Biaxial strain in the (0001) plane and the density of WMo3Te8 (P-6m2)

Calculations with rev-vdW-DF2 in VASP 6.6.1 show at which biaxial strain in the (0001) plane the density of WMo3Te8 (P-6m2) comes to 7.88 g/cm³, within 0.03 g/cm³. The available settings are -2.4, -1.2, 0, +1.2 and +2.4 %. No others can be used.

At 0 %, the first run yields 8.14 g/cm³.

The value so far is too high. It is known that stretching a crystal usually lowers its density. The next run therefore used +2.4 % and gave 7.86 g/cm³. This is close enough to the target of 7.88 g/cm³. The search stops here.